The exercise asked at which strain along [110] under uniaxial stress the volume per atom of InSb (zinc blende) reached 36.384 Å³, within 0.030 Å³. Calculations with MACE-MPA-0 in MACE were used to answer it. Runs could be carried out only at -2, -1, 0, +1 and +2 %, so the search was restricted to these settings.

At 0 %, the first calculation gave 36.123 Å³.

Given a value that was too low, and given that stretching a crystal usually gives it more volume, the search moved to +2 %. The calculation returned 36.374 Å³.

The value was within the tolerance of the target, which ended the search.